This search looks for the strain along [111] under uniaxial stress that gives Si (diamond) a volume per atom of 19.99 Å³. The tolerance is 0.02 Å³. Each run uses modified Tersoff in LAMMPS 22 Jul 2025. The search is limited to 0, +1, +2 and +3 %. Runs cannot be made at any other setting.

The search starts at +3 %. The result is 20.38 Å³.

So far the result is too high. Since stretching a crystal usually gives it more volume, the search moves to +1 %. That run gives 20.13 Å³.

The last two runs suggest, on a straight line, a setting of about −0.1 %. The nearest available one is 0 %. At 0 %, the value is 20.00 Å³.

This is within the tolerance. The search ends.